Which biaxial strain in the (001) plane gives TaAlO4 (Cmc2_1) a strain normal to the plane of 1.053 %, to within 0.200 %? This is determined by calculations with PET-OMat-S in UPET 0.3.1. The available settings are -1.5, -0.75, +0.75 and +1.5 %, and runs at any other setting are not possible.

The search begins at +0.75 %, which gives -0.859 %.

The result so far is too low, and a crystal that is stretched in a plane usually gets thinner across it. This points to -1.5 %. Result: 1.900 %.

A straight line through the last two runs reaches the target at about -0.81 %. The nearest available setting is -0.75 %, which gives 0.995 %.

That meets the target of 1.053 %. Search complete.

For reference, the runs described so far, in the order they were made:

| strain (%) | normal strain (%) |
|---|---|
| 0.75 | -0.859 |
| -1.5 | 1.900 |
| -0.75 | 0.995 |